We have 14 crystals of three elements. We look for one with a minimum direct gap of 2.08 eV, within 0.20 eV. Each candidate is calculated separately with LAK, using VASP. The structures used here come from an earlier relaxation with PBEsol. We start from the mean atomic mass, which is known for all candidates:

```
candidate,structure,mean atomic mass (u)
TiZnO3,C2/m,32.25
La3YO6,P3m1,60.16
WSnO5,I4mm,54.65
Ag2GeS3,Cmc2_1,64.09
CuAgO,P4_322,62.47
Al3BiAs2,I-4m2,73.30
GaIn2Sb3,I-4m2,110.77
LiNO3,R-3c,13.79
Cs3P2Cl9,P-3m1,55.69
ZrHf3O8,I-42m,62.89
ScGaO3,R3,32.54
Al7BN8,P3m1,19.48
LiGaO2,Pna2_1,27.17
Ag3PS4,Pmn2_1,60.35
```

To choose, we look at earlier results for crystals of three elements. There, a smaller minimum direct gap mostly goes with a higher mean atomic mass. We start with TiZnO3. The result is 4.09 eV. We are too high. A crystal with a higher mean atomic mass should help. CuAgO has 62.47 u and gives 0.75 eV. Fit a straight line to the last two results. The target then lies at a mean atomic mass of roughly 50.44 u. So we take WSnO5, whose mean atomic mass is 54.65 u. It gives 2.81 eV. Draw a straight line through the last two points. It meets the target near a mean atomic mass of 57.42 u. The closest remaining candidate is Cs3P2Cl9 (55.69 u). The result is 2.21 eV. So this is the crystal we wanted. The search took four runs.